Out of 11 crystals of space group P2/m, one with a formation energy of -0.590 eV/atom is sought, within 0.090 eV/atom. Each candidate is calculated in turn with PBE in VASP. The candidates and their known mean atomic masses are as follows.

| candidate | mean atomic mass (u) |
|---|---|
| AlGaCu2O4 | 36.0 |
| EuZnAlP2 | 61.3 |
| AlW3 | 144.6 |
| Cr2CuS4 | 42.3 |
| Fe2CoPt | 91.4 |
| Al5Hg | 55.9 |
| Sc3InN4 | 38.2 |
| Y4PClO4 | 48.6 |
| NbW3 | 161.1 |
| Li2VGaO4 | 24.8 |
| Pt3RhO8 | 68.0 |

Previous results for crystals of space group P2/m suggest a link: a higher mean atomic mass mostly comes with a higher formation energy. The choice of candidates follows this. For a start, Fe2CoPt is taken. Its formation energy is -0.042 eV/atom. Since the value is too high, Pt3RhO8 is chosen next for its lower mean atomic mass, 68.0 u. It gives -0.579 eV/atom. That settles it: this is the crystal that was looked for.